## Which of the crystals that contain cadmium has the wanted Young's modulus

Using SevenNet with SevenNet-l3i5, the Young's modulus is calculated for one of 10 crystals that contain cadmium after another, until one comes within 2 GPa of 48 GPa.

Here are the candidates together with their mean nearest-neighbour distance, as found in earlier calculations.

```
candidate    structure  mean nearest-neighbour distance (Å)
Cd2HgF6          P-3m1                                 2.38
Zn3CdTe2SeS       Amm2                                 2.53
ScCdGe          P6_3mc                                 2.77
CdPtPb           P-42m                                 2.88
Zn2Cd2Te3Se        R3m                                 2.69
InCd2N            R-3m                                 2.58
Sc2CdSnO6        P-6m2                                 2.07
Mg2Zn3CdO6          R3                                 2.01
Cd3HgTeS3           Cm                                 2.61
Mg3CdHg2Te6         Pm                                 2.84
```

As a guide, earlier results show that crystals that contain cadmium with a larger mean nearest-neighbour distance mostly have a lower Young's modulus.

The search starts with InCd2N, which gives 41 GPa. To bring the value up, a crystal with a smaller mean nearest-neighbour distance is needed. Zn3CdTe2SeS, with a mean nearest-neighbour distance of 2.53 Å, gives 49 GPa. So this is the crystal in question, and the search stops after two runs.